Search among crystals that contain indium for a crystal with a prescribed transverse speed of sound

The search concerned 10 crystals that contain indium. A transverse speed of sound of 0.980 km/s, with a tolerance of 0.080 km/s, was to be found, and the candidates were calculated one at a time at the SevenNet-0 level with SevenNet. For each candidate, the mean nearest-neighbour distance was determined in earlier calculations. These values are listed in the following table.

```
candidate,structure,mean nearest-neighbour distance (Å)
InPd,CsCl type,2.87
LuGaIn2,P4/mmm,3.17
GaInSbAs,I2_12_12_1,2.62
TaInO2,P-6m2,2.25
GaInSn2O6,R3,2.09
Cs2ScInF6,Fm-3m,2.37
AlInO3,R-3c,1.97
AlInCu2O4,C2/m,1.91
Sc6InBiN8,C2/m,2.24
GaIn3As2P2,Fmm2,2.50
```

In earlier results for crystals that contain indium, candidates with a larger mean nearest-neighbour distance mostly showed a lower transverse speed of sound. The search is directed accordingly.

GaIn3As2P2 was calculated first, yielding a transverse speed of sound of 2.162 km/s. The value exceeds the target. Accordingly, InPd, whose mean nearest-neighbour distance is larger at 2.87 Å, was calculated next and yielded 1.022 km/s. This crystal is therefore the one that was sought, and the search is ended.